Among 9 crystals that contain tin, we look for a formation energy of −1.759 eV/atom, within 0.060 eV/atom. Calculations with PBE+D3(BJ) in VASP test the candidates one after another. We start from earlier calculations. They give the following mean nearest-neighbour distance for the candidates.

| candidate | mean nearest-neighbour distance (Å) |
|---|---|
| GeSn3Se6S2 (P-3m1) | 2.657 |
| VSn2Se4S2 (Cm) | 2.549 |
| SnPbP2 (R3m) | 2.561 |
| Pt3SnS8 (P-3m1) | 2.412 |
| TiSnTe2S2 (Pm) | 2.568 |
| Sn2Te2SeS (P3m1) | 2.804 |
| TaSn2Se6 (P-3m1) | 2.679 |
| MoSnSe2S2 (P-6m2) | 2.568 |
| ZrSnO4 (P-3m1) | 2.118 |

Earlier results for crystals that contain tin show a trend. Those with a larger mean nearest-neighbour distance mostly have a higher formation energy. This guides the choice.

1. Candidate one is MoSnSe2S2. Its calculated formation energy is −0.420 eV/atom.
2. Above target, so the search turns to a smaller mean nearest-neighbour distance. ZrSnO4 has 2.118 Å and gives −2.400 eV/atom.
3. This falls short. A larger mean nearest-neighbour distance should help, so Pt3SnS8 is tried. Its mean nearest-neighbour distance is 2.412 Å, its result −0.487 eV/atom.

After three runs, no match has turned up. The guiding rule, together with these results, places the wanted mean nearest-neighbour distance between 2.118 Å and 2.412 Å. No candidate left to try lies inside that window. Of all the crystals computed, ZrSnO4 came nearest, with −2.400 eV/atom.